We want the density of HfIn3N4 (Pm-3m) to come to 9.39 g/cm³, within 0.01 g/cm³, by changing the biaxial strain in the (110) plane. Calculations with MACE-MPA-0 in MACE show when it does. Keep in mind that runs can be done at -0.8, 0, +0.8 and +1.6 % and nowhere in between.

Start with 0 %: the result is 9.31 g/cm³. The value is too low. Since stretching a crystal usually lowers its density, the next setting to try is −0.8 %, which gives 9.39 g/cm³. That is close enough to the target of 9.39 g/cm³, and we are done after two runs.